We seek the biaxial strain in the (0001) plane at which CsRbCl2 (P-3m1) has a volume per atom of 40.6 Å³. A deviation of 0.1 Å³ is accepted. The volume per atom is calculated with MACE-MPA-0, using MACE. Runs are possible at 0, +1, +2 and +3 %, and at no other setting.

We begin at 0 %. The result is 40.0 Å³. So far the result is too low. It is known that stretching a crystal usually gives it more volume. The search therefore moves to +2 %. The value there is 41.2 Å³. A straight line through the last two runs reaches the target at about +1.0 %. The nearest available setting is +1 %. It gives 40.6 Å³. This is within the tolerance. No further run is needed.